### Finding the biaxial strain in its plane that gives GaHgSeS (single layer) a target mean nearest-neighbour distance

For GaHgSeS (single layer), we look for the biaxial strain in its plane giving a mean nearest-neighbour distance of 2.530 Å, accepting results within 0.001 Å. The calculations use PBE in VASP. Calculations can be carried out only at -1, 0, +1 and +2 %, so any answer is restricted to these settings.

We start at 0 %, which gives 2.518 Å.

At this point the result is too low. It is known that stretching a crystal usually moves its atoms apart, so the search moves to +2 %, obtaining 2.530 Å. This lies within the tolerance, so the search ends.